**Finding the pressure that brings CdTiO3 (R-3) to a chosen density**

This search asks which pressure gives CdTiO3 (R-3) a density of 6.12 g/cm³, to within 0.01 g/cm³. Each step is a PBEsol calculation in VASP. Each candidate setting must come from this list: 0, 2, 4, 6 and 8 GPa.

Starting at 6 GPa, we get 6.08 g/cm³. The current value is too low. It is known that pressure raises the density, so the search shifts to 8 GPa and finds 6.14 g/cm³. No setting meets the target. The neighbours 6 GPa and 8 GPa bracket 6.12 g/cm³, but both miss it by more than the tolerance allows. Of the two, 8 GPa comes closest with 6.14 g/cm³, and a straight line between them crosses the target near 7.3 GPa.